Among 13 films with (010) faces that contain arsenic, one with an ionisation energy of 5.220 eV, within 0.030 eV, is sought. Calculations use PBEsol in GPAW 26.7.0, for one candidate at a time. Earlier calculations give the mean nearest-neighbour distance of each candidate. The table lists these values.

```json
[
  {"candidate": "AlGaInAs3(010)", "crystal structure": "Imm2", "film": "4.1 Å", "mean nearest-neighbour distance (Å)": 2.44},
  {"candidate": "GaIn3Sb2As2(010)", "crystal structure": "Cm", "film": "8.8 Å", "mean nearest-neighbour distance (Å)": 2.59},
  {"candidate": "Al4As3P(010)", "crystal structure": "Cm", "film": "9.9 Å", "mean nearest-neighbour distance (Å)": 2.40},
  {"candidate": "Al2In3As2P3(010)", "crystal structure": "Cm", "film": "4.1 Å", "mean nearest-neighbour distance (Å)": 2.39},
  {"candidate": "In6AsP5(010)", "crystal structure": "Cm", "film": "18.8 Å", "mean nearest-neighbour distance (Å)": 2.54},
  {"candidate": "GaInAs2(010)", "crystal structure": "Cm", "film": "10.4 Å", "mean nearest-neighbour distance (Å)": 2.50},
  {"candidate": "LiAsSe2(010)", "crystal structure": "Cc", "film": "5.4 Å", "mean nearest-neighbour distance (Å)": 2.44},
  {"candidate": "In3Sb2As(010)", "crystal structure": "Imm2", "film": "6.8 Å", "mean nearest-neighbour distance (Å)": 2.71},
  {"candidate": "Al2Ga3Sb4As(010)", "crystal structure": "Cm", "film": "4.3 Å", "mean nearest-neighbour distance (Å)": 2.54},
  {"candidate": "Al4AsP3(010)", "crystal structure": "Cm", "film": "7.8 Å", "mean nearest-neighbour distance (Å)": 2.35},
  {"candidate": "Ga4SbAs3(010)", "crystal structure": "Cm", "film": "4.1 Å", "mean nearest-neighbour distance (Å)": 2.44},
  {"candidate": "In3SbAsP(010)", "crystal structure": "Imm2", "film": "4.4 Å", "mean nearest-neighbour distance (Å)": 2.58},
  {"candidate": "Ga5InAs6(010)", "crystal structure": "Cm", "film": "6.1 Å", "mean nearest-neighbour distance (Å)": 2.47}
]
```

In earlier results for films with (010) faces that contain arsenic, the mean nearest-neighbour distance and the ionisation energy mostly move in opposite directions. A larger mean nearest-neighbour distance thus points to a lower ionisation energy. This guides the choice.

First comes In3Sb2As(010). Its result is 4.767 eV.

This is too low. So a crystal with a smaller mean nearest-neighbour distance is next: In3SbAsP(010), with a mean nearest-neighbour distance of 2.58 Å. It gives 4.821 eV.

This lies below the target. We therefore try AlGaInAs3(010), whose mean nearest-neighbour distance is smaller, at 2.44 Å. Its result is 5.240 eV.

This is the crystal that was looked for. The search took three runs.